This protocol describes a search through 15 crystals of space group P2 for a band gap of 0.54 eV, within 0.10 eV. The candidates are calculated one by one with GPAW 26.7.0 at the PBE+D3(BJ) level.

For each candidate, the formation energy is known from previous calculations, as listed here.

| candidate | formation energy (eV/atom) |
|---|---|
| ZrTiSn2S8 | -0.99 |
| ZrTiCl8 | -1.81 |
| Al2AsPSe4S4 | -0.43 |
| HfSnCl8 | -1.50 |
| Ta2InBiSe8 | -0.52 |
| LuTaCl8 | -1.76 |
| TaInCl8 | -1.33 |
| HfTiBr8 | -1.53 |
| Zn2AsBr | -0.36 |
| Ta2AlBiSe8 | -0.59 |
| Ta2GaBiSe8 | -0.52 |
| ZrBr2Cl2 | -1.80 |
| Cu2WSe2S2 | -0.34 |
| ZrTiI8 | -1.17 |
| ZrHfBr4Cl4 | -1.80 |

Previous results for crystals of space group P2 suggest a rule we can use here: a higher formation energy mostly comes with a smaller band gap. We pick candidates accordingly.

Run 1: LuTaCl8, which gives 1.87 eV. Since we are above the target, we move to a higher formation energy. ZrTiI8, at -1.17 eV/atom, gives 1.02 eV. A straight line through the two latest points gives a formation energy of about -0.84 eV/atom. The nearest candidate left is ZrTiSn2S8 (-0.99 eV/atom), which gives 0.26 eV. The search ends here without a match. The results so far and the rule that guided the search indicate that the wanted crystal should have a formation energy between -1.17 eV/atom and -0.99 eV/atom, but none of the untried candidates falls in that range. The closest result came from ZrTiSn2S8, with 0.26 eV. In all, three runs were made.